The biaxial strain in the (010) plane at which LiAgS (Cmcm) has a strain normal to the plane of -0.7 % (tolerance 0.1 %) is determined from a series of LDA calculations with VASP. Calculations are available only at -2, -1, +1 and +2 %.

An initial calculation at -1 % gives 0.7 %. The result is too high. The next setting, +1 %, was taken on the side indicated by the fact that a crystal that is stretched in a plane usually gets thinner across it. It gave -0.7 %. The deviation from the target -0.7 % is within the tolerance, so the search stops here.